## Searching among crystals that contain oxygen for a wanted density

Which of 11 crystals that contain oxygen has a density of 6.044 g/cm³, within 0.100 g/cm³? To find out, the density is calculated for one candidate at a time with SevenNet-l3i5 in SevenNet.

For each candidate, the mean atomic mass is known in advance, as shown in the following table.

| candidate | mean atomic mass (u) |
|---|---|
| Y2TiCoO6 (Fm-3m) | 38.1 |
| BaSiO3 (cubic perovskite) | 42.7 |
| AlIn3O6 (Pm) | 46.7 |
| Hf3SiO8 (P2/m) | 57.6 |
| BaGeO3 (cubic perovskite) | 51.6 |
| Hf2TiO6 (Immm) | 55.6 |
| YAl2GaO6 (R32) | 30.9 |
| YMnO3 (P6_3/mmc) | 38.4 |
| MgGeO3 (Pnma) | 29.0 |
| BaBiO3 (Fm-3m) | 78.9 |
| Mg3ZnO4 (Imma) | 25.3 |

Among crystals that contain oxygen, a higher mean atomic mass has mostly gone together with a higher density in earlier results, and the search uses this to decide which candidate to try.

Taking MgGeO3 first, we obtain 5.040 g/cm³.

Because the last value is too low, the next candidate should have a higher mean atomic mass. YMnO3, at 38.4 u, is chosen and yields 4.885 g/cm³.

YMnO3 brings the value further from the target, contrary to the guide. The mean atomic mass is therefore not all that counts, and the search continues. Being below the target, the result points toward a higher mean atomic mass, so we calculate BaGeO3 (51.6 u) and find 6.754 g/cm³.

From the last two points, a straight line reaches the target at a mean atomic mass of about 46.6 u. We therefore calculate AlIn3O6, whose mean atomic mass of 46.7 u is closest, and obtain 6.082 g/cm³.

This crystal is therefore the one the search was looking for.